The question addressed here is which biaxial strain in the (001) plane gives K2MgH4 (I4/mmm) a volume per atom of 15.55 Å³, to within 0.04 Å³. Runs are carried out with PBEsol in VASP. Only the settings 0, +1.2, +2.4 and +3.6 % are available for these runs.

Run one is made at 0 % and gives 15.26 Å³. The value so far is too low. Since stretching a crystal usually gives it more volume, the next setting lies on the side this indicates, and +2.4 % gives 15.80 Å³. A straight line through the last two runs reaches the target at about +1.3 %. The nearest available setting is +1.2 %, which gives 15.53 Å³. With this the target of 15.55 Å³ is met to within tolerance, and no further runs are needed.